The question here is at which biaxial strain in the (0001) plane the mean nearest-neighbour distance of AuSbTe2 (R3m) reaches 2.9033 Å, within 0.0005 Å. We answer it with PBE calculations in GPAW. The available settings are limited to -1.5, -1, -0.5 and 0 %.

We start at 0 % and get 2.9100 Å. Our current value is too high, and stretching a crystal usually moves its atoms apart. The search therefore moves to -0.5 %, which gives 2.9066 Å. Drawing a straight line through the last two results, we expect the target near -0.99 %. We take the closest available setting, -1 %, and get 2.9032 Å. This is close enough to the target, and no further runs are needed.

For reference, here are all of these runs again, in the order they were carried out.

| strain (%) | mean nearest-neighbour distance (Å) |
|---|---|
| 0 | 2.9100 |
| -0.5 | 2.9066 |
| -1 | 2.9032 |